Take 8 crystals that contain vanadium. We're looking for a density of states near the Fermi level of 0.8 states/eV per atom, to within 0.1 states/eV per atom. We compute one candidate at a time, with optB86b-vdW in VASP. The geometries here were relaxed with PBEsol first. These calculations used them as they were.

The table lists the mean atomic mass for each candidate. We have those numbers already.

```
candidate     structure  mean atomic mass (u)
VNiSi      half-Heusler                    46
V6GePb            P-6m2                    73
Nb4VN5           I4/mmm                    49
ZrV2        cubic Laves                    64
V6GeSn            P-6m2                    62
TiVNiGe          Pmn2_1                    58
VSi2             P6_422                    36
NbVO4             P-4m2                    35
```

In crystals that contain vanadium, earlier results link the two. A higher mean atomic mass mostly means a higher density of states near the Fermi level. We let that steer the choice.

1. Start with V6GePb. It comes out at 1.3 states/eV per atom.
2. The value is too high, so we move to a lower mean atomic mass. We take TiVNiGe (58 u) and get 1.1 states/eV per atom.
3. A linear estimate from the last two results says: mean atomic mass near 35 u. The nearest candidate left is NbVO4, with 35 u. Result: 0.3 states/eV per atom.
4. Draw a straight line through the last two results. Target at a mean atomic mass of about 49 u. So we take Nb4VN5, whose mean atomic mass is 49 u. That gives 0.6 states/eV per atom.

So the search ends without a match. From what we have seen, and from the rule we used, the right crystal would have its mean atomic mass between 49 u and 58 u. No remaining candidate has that. The closest was Nb4VN5, with 0.6 states/eV per atom.